The task is to pick from 10 crystals that contain selenium the one whose maximum zone-centre phonon frequency without LO shift is 196.12 cm⁻¹, to within 6.00 cm⁻¹. Each candidate in turn is calculated with SevenNet-0+D3(BJ), using SevenNet 0.13.0.

The mean atomic mass is already known for each candidate.

| candidate | structure | mean atomic mass (u) |
|---|---|---|
| In2SeS | P-6m2 | 85.17 |
| Sb3AsTe3Se3 | R3m | 105.99 |
| Al3Ga5Se6S2 | P3m1 | 60.47 |
| Zr3HfSe6S2 | Pm | 82.51 |
| GaBi5Te5Se4 | P3m1 | 137.90 |
| Sb4TeSe4O | Cm | 94.65 |
| GaInSeS | P-6m2 | 73.89 |
| Ga6In2Se5S3 | P3m1 | 71.19 |
| GaIn3Se2S2 | Pm | 79.53 |
| Sn2Se3S | C2/m | 84.40 |

In crystals that contain selenium, a higher mean atomic mass tends to come with a lower maximum zone-centre phonon frequency without LO shift. Earlier results show this, and it steers the next pick.

Starting with Al3Ga5Se6S2, we obtain 479.08 cm⁻¹.

We need to come down, so we choose GaBi5Te5Se4, whose mean atomic mass is higher, at 137.90 u. This gives 167.13 cm⁻¹.

The result falls short of the target, so a lower mean atomic mass is needed. Sb3AsTe3Se3 has 105.99 u and gives 192.72 cm⁻¹.

So this crystal is the one. The search took three runs.